We search for the biaxial strain in the (11-20) plane that brings the volume per atom of Si2Ge (P3m1) to 20.49 Å³ within 0.03 Å³, using PBEsol in GPAW 26.7.0. The setup permits calculations at -2.4, -1.6, -0.8 and 0 % and at no other settings.

The first run, at 0 %, gives 20.99 Å³. The current result is too high, and stretching a crystal usually gives it more volume. The search therefore tries -0.8 % next and obtains 20.75 Å³.

From the last two runs, a linear estimate gives about -1.67 %. The closest setting is -1.6 %, and it gives 20.51 Å³. That result meets the tolerance, and the search ends after three runs.